Lattice parameter a of SnBr4 (P2_1/c) as a function of pressure

Calculations with rev-vdW-DF2 in VASP 6.6.1 are used to find the pressure that gives SnBr4 (P2_1/c) a lattice parameter a of 9.4514 Å, with a tolerance of 0.0500 Å. Runs are available at 0, 2, 4 and 6 GPa and at no intermediate or further settings.

At 6 GPa, the first calculation gives 9.3042 Å. It is known that pressure usually shortens the lattice parameters. With the current value too low, this points to 4 GPa as the next setting. The run gave 9.4756 Å. This is sufficiently close to the target of 9.4514 Å, so the search ends after two runs.